**Which of the sheets that contain indium has the target ionisation energy?**

Which of 13 sheets that contain indium has an ionisation energy of 5.301 eV, within 0.060 eV? We calculate the ionisation energy one candidate at a time with rev-vdW-DF2 in VASP. The table below lists the band gap for each candidate, taken from earlier calculations.

| candidate | form | band gap (eV) |
|---|---|---|
| InSe | single layer | 1.487 |
| In2SbCl | single layer | 0.915 |
| In2SeS | single layer | 1.621 |
| GaIn3Se3S | single layer | 1.445 |
| InSiTe3 | 2 layers | 0.555 |
| Ga3In3Se4S2 | single layer | 1.548 |
| InS | single layer | 1.763 |
| InBr3 | 3 layers | 2.422 |
| InB2N3 | 3 layers | 2.083 |
| Al2InTlBr8 | 2 layers | 2.294 |
| In2Te5 | 2 layers | 0.864 |
| AlIn2Se3 | 2 layers | 1.335 |
| InBr | single layer | 2.542 |

In earlier results for sheets that contain indium, the ones whose band gap is larger mostly have an ionisation energy that is higher, so the band gap is a useful guide here.

The search begins with InBr3. Its ionisation energy is 7.291 eV.

The value lies above the target, and InSiTe3, whose band gap of 0.555 eV is smaller, is tried next. The result is 5.314 eV.

With that, the crystal we were after is found, after two runs.